# Search over share of Se replaced by Te for a chosen lattice parameter c of InAgSe2 (R-3m)

At which share of Se replaced by Te does the lattice parameter c of InAgSe2 (R-3m) come to 7.1419 Å, within 0.0200 Å? This was determined from r2SCAN calculations in the unnamed code. Apart from 0, 16.7, 50, 83.3 and 100 %, no settings are accessible to the runs.

At 0 %, a value of 7.0372 Å is obtained.

The first run was made at an extreme of the available settings, and its result was too low. Only settings on one side therefore remain, so 50 % was tried next. This gave 7.2564 Å.

A linear estimate from the last two runs puts the target at about 24 %. The closest setting available, 16.7 %, was used and gives 7.1283 Å.

The target of 7.1419 Å is thus met within tolerance, and the search stops here.